## Picking a crystal from crystals of space group Pmc2_1 by its maximum zone-centre phonon frequency without LO shift

In this example we had 11 crystals of space group Pmc2_1 and wanted to find one with a maximum zone-centre phonon frequency without LO shift of 287.77 cm⁻¹, within 30.00 cm⁻¹. We calculated the maximum zone-centre phonon frequency without LO shift with PET-OMat-S in UPET 0.3.1, one candidate at a time. Before starting, we collected the known mean atomic mass of each candidate in a table.

\begin{tabular}{lr}
\hline
candidate & mean atomic mass (u) \\
\hline
NiPdSn2 & 100.6 \\
ZrPdSi2 & 63.5 \\
PdIrSi2 & 88.7 \\
HfWO5 & 63.2 \\
Ta2SiGe & 115.7 \\
CoIrSi2 & 76.8 \\
TiCoNi2Si2 & 46.7 \\
B2PN & 16.7 \\
GaCo4Ge3 & 65.4 \\
VCo4Ge & 59.9 \\
GaAlP2 & 39.7 \\
\hline
\end{tabular}

Our choice was guided by earlier results for crystals of space group Pmc2_1. In those, a higher mean atomic mass had mostly come with a lower maximum zone-centre phonon frequency without LO shift.

1. As the first candidate we took GaAlP2. The result was 423.85 cm⁻¹.
2. Too high. We moved to a crystal with a higher mean atomic mass and chose VCo4Ge, at 59.9 u. Its result was 284.42 cm⁻¹.

That was close enough, and we had found the crystal we were after.